# Finding among crystals of space group Pm that contain selenium a crystal with a given formation energy

Which of 12 crystals of space group Pm that contain selenium has a formation energy of -0.2828 eV/atom, within 0.0400 eV/atom? The formation energy is calculated for one candidate at a time with SevenNet-0 in SevenNet. The candidates are listed below together with their mean atomic mass, which does not need to be calculated.

\begin{tabular}{lr}
\hline
candidate & mean atomic mass (u) \\
\hline
Zn4Se3S & 66 \\
Hg4Se3S & 134 \\
Mg4Te2SeS & 58 \\
PtPb3Te2Se2 & 154 \\
Sc2GaSbTe5Se & 100 \\
Sc2BiSbTe4Se2 & 109 \\
Bi2Sb2Te3Se3 & 128 \\
CuPb3Te2Se2 & 137 \\
Cd4Te2SeS & 102 \\
Zn4Te2SeS & 78 \\
Cd2SeSO8 & 39 \\
Hg4Te2SeS & 146 \\
\hline
\end{tabular}

For crystals of space group Pm that contain selenium, earlier results indicate that the formation energy is mostly higher where the mean atomic mass is higher. The search uses this to decide which candidate to try. Starting with Cd4Te2SeS, the calculated formation energy is -0.5351 eV/atom. The last result falls short of the target, so Bi2Sb2Te3Se3 is calculated next, with a higher mean atomic mass of 128 u. It gives -0.2746 eV/atom. At -0.2746 eV/atom, the value for Bi2Sb2Te3Se3 is within the tolerance. The search is complete after two runs.